## Pressure required for a given volume per atom of KCuH2O2 (C2)

The question is which pressure brings the volume per atom of KCuH2O2 (C2) to 13.8 Å³, within 0.2 Å³. It is answered by PBEsol calculations carried out with Quantum ESPRESSO. Runs are available at 0, 2.5, 5 and 10 GPa and at no intermediate or further settings.

The run at 5 GPa is the first and gives 11.2 Å³.

Because pressure lowers the volume per atom, a value that is too low indicates which side to search. The next setting was 0 GPa, and the result was 13.8 Å³. This meets the target within the tolerance. The search stops here, with two runs made in total.